We seek the biaxial strain in the (010) plane at which ScAl2GaN4 (Pm) has a maximum zone-centre phonon frequency without LO shift of 719.43 cm⁻¹. A deviation of 2.00 cm⁻¹ is accepted. The maximum zone-centre phonon frequency without LO shift is calculated with r2SCAN, using the unnamed code. Runs are possible at 0, +1.5, +3 and +4.5 %, and at no other setting.

We begin at 0 %. The result is 733.44 cm⁻¹.

The value from the first run is too high. That run used the outermost setting, so nothing lies further in that direction. We therefore turn to +1.5 %, and obtain 720.01 cm⁻¹. The target of 719.43 cm⁻¹ is thus met. The search required two runs.